The task is to find the thickness of a film with (100) faces at which the mean nearest-neighbour distance of TaWSi2Ge2 (C2/m) reaches 2.6137 Å, within 0.0040 Å. We answer this with PBE calculations in GPAW. The settings we are able to run are 4.1, 8.2, 12.3 and 16.4 Å, and no others.

The first run, at 4.1 Å, gives 2.5681 Å.

The first run used the setting at one end of the range, and its result was too low. That leaves only the settings on one side, so the next run uses 8.2 Å, which gives 2.6129 Å. The result lies within the tolerance, which completes the search.